## Finding a crystal with a set electronic permittivity among crystals that contain hafnium

The question is which of 13 crystals that contain hafnium has an electronic permittivity of 7.4, within 0.2. The electronic permittivity is calculated with r2SCAN+D3(BJ)-ATM in the unnamed plane-wave code, one candidate at a time. Input data: the band gap of each candidate, from earlier calculations.

```
candidate,structure,band gap (eV)
HfS2,P2_1/c,1.2
HfZn2SnO6,R3,3.1
HfZnO3,R-3,4.6
HfTiO4,I4_1md,2.8
ZrHfO4,I-4m2,4.6
HfO2,P2_1/c,4.6
HfTiO4,I-4m2,2.6
HfZn2SiO6,R3,4.2
Hf2SiSnO8,I-4m2,4.2
Sr2HfGeO6,Fm-3m,5.4
ZrHfP2I2,Pm,1.9
HfGeO4,F-43m,5.2
HfS2,CdI2 type,1.4
```

Earlier results cover crystals that contain hafnium. Within this group, the electronic permittivity is mostly lower when the band gap is larger. This trend guides the next choice.

The search starts with HfO2. The calculated electronic permittivity is 4.5. The last result is too low. A crystal with a smaller band gap is next. This is HfTiO4 (I4_1md), with a band gap of 2.8 eV. It gives 5.6. The result falls short. The search moves to a smaller band gap. The candidate is HfS2 (CdI2 type), at 1.4 eV. The result is 7.4. The tolerance is met. This crystal is the result of the search.